Finding the shear strain between [110] and [001] at which the minimum direct gap of YAl2GaN4 (P-42m) is 3.73 eV, within 0.01 eV, took several HSE06@PBE calculations in GPAW, which I describe below. The geometries come from an earlier relaxation with PBEsol, not from these calculations. Bear in mind that the calculations can be set up at 0, +1.8, +3.6 and +5.4 % and at no other settings.

I started at 0 % and got 3.80 eV. With the first run at the very end of the range and its value too high, there was just one direction left to go. +3.6 % came next and gave 3.73 eV. Since this lies within the tolerance, the search was complete after two runs.